## What biaxial strain in the (001) plane gives GdBi2ClO4 (P4/mmm) the wanted mean nearest-neighbour distance

Question: at which biaxial strain in the (001) plane does the mean nearest-neighbour distance of GdBi2ClO4 (P4/mmm) reach 2.390 Å, within 0.002 Å? I answer it with PBEsol calculations in VASP. Runs are possible at -3, -2, -1 and 0 % only, so I have to work with those points.

At −2 % the first run gives 2.368 Å. The value so far is too low. Since stretching a crystal usually moves its atoms apart, I moved to −1 %, which gives 2.378 Å. The linear estimate from the last two runs is about +0.2 %. Nearest setting available: 0 %. Result: 2.389 Å. Close enough to 2.390 Å. I stop the search after three runs.